**Which of the crystals of space group Cmm2 reaches a given band gap**

To find a crystal with a band gap of 1.14 eV, within 0.08 eV, candidates from a set of 10 crystals of space group Cmm2 are calculated one by one. The calculations use LDA (VWN) in FLEUR. The geometries were not relaxed with the method used for the values here, but with PBEsol. The search uses the mean atomic mass of each candidate, already known and given in this table.

```
candidate    mean atomic mass (u)
ZnCd3Se2S2                     78
MgCd3Se2S2                     73
NbW2Mo                        139
Mn3Fe5                         56
TaCu3Te2Se2                    98
Mg3CdSe2S2                     51
Mg3HgSe2S2                     62
VCu3Se2S2                      58
BeCd3Se2S2                     71
Si2GeSnO8                      31
```

Within crystals of space group Cmm2, previous results show an opposite trend between the two properties: as the mean atomic mass increases, the band gap mostly decreases. The next candidate is chosen with this in mind.

1. Mg3CdSe2S2 is calculated first, with a result of 1.99 eV.
2. Too high, so the next choice is ZnCd3Se2S2, whose mean atomic mass is higher (78 u). The result is 0.68 eV.
3. By a linear estimate from the last two results, the target corresponds to a mean atomic mass near 69 u. The closest remaining candidate is BeCd3Se2S2 (71 u), which yields 1.14 eV.

This crystal fits the search, and no further candidates are needed.